Tuning the band gap of TiS3 (P2_1/m) by shear strain between [100] and [010]

To find the shear strain between [100] and [010] at which TiS3 (P2_1/m) had a band gap of 0.856 eV, within 0.010 eV, a series of HSE06+D3 calculations was run in VASP. Runs were possible at 0, +1.8, +3.6 and +5.4 % and at no intermediate or further settings.

A first run was made at 0 % and gave 1.052 eV.

At the outermost setting the value was too high. This left the settings on one side only, and of these +3.6 % was taken next. It gave 0.937 eV.

A straight line through the last two runs reached the target at about +6.1 %. The nearest available setting was +5.4 %, which gave 0.855 eV.

This was within the tolerance, and the search ended there.